Finding the biaxial strain in its plane at which BN (single layer) reaches the wanted mean nearest-neighbour distance

This report tracks a search for the biaxial strain in its plane that brings the mean nearest-neighbour distance of BN (single layer) to 1.4211 Å within 0.0020 Å, using Tersoff in LAMMPS 22 Jul 2025. Runs are possible only at -1.5, -0.75, 0, +0.75 and +1.5 %.

We start at 0 % and obtain 1.4421 Å. The value so far is too high. Since stretching a crystal usually moves its atoms apart, the next run used -0.75 %, which gave 1.4313 Å. By a straight line through the last two points, the target lies near -1.46 %. At -1.5 %, the closest available, the result is 1.4205 Å. With 1.4205 Å at -1.5 %, the target is met after three runs.